Calculations with PBEsol in the unnamed code are used to find the share of Cd replaced by Zn at which the Young's modulus of CdO (rock salt) matches 183.9 GPa, with a tolerance of 3.0 GPa. Runs were possible at 0, 25, 50, 75 and 100 % only, and the discussion below is confined to these settings.

The first calculation, at 25 %, gives 137.9 GPa.
The result is too low. Since one run alone does not indicate the direction in which to proceed, a further calculation follows at 0 %, which yields 131.5 GPa.
The previous step took the value further from the target. Reversing direction, a run at 75 % yields 160.1 GPa.
Since the direction was correct but the step too small, the search proceeds further, to 100 %, where the value is 184.8 GPa.
As this value is within the tolerance of the target, the search is concluded, having required four runs in total.
Interpolation between the calculated points indicates that exactly 183.9 GPa would correspond to a setting of about 99.1 %.

The runs described above are collected in the table below, in the order in which they were carried out.

| share replaced (%) | Young's modulus (GPa) |
|---|---|
| 25 | 137.9 |
| 0 | 131.5 |
| 75 | 160.1 |
| 100 | 184.8 |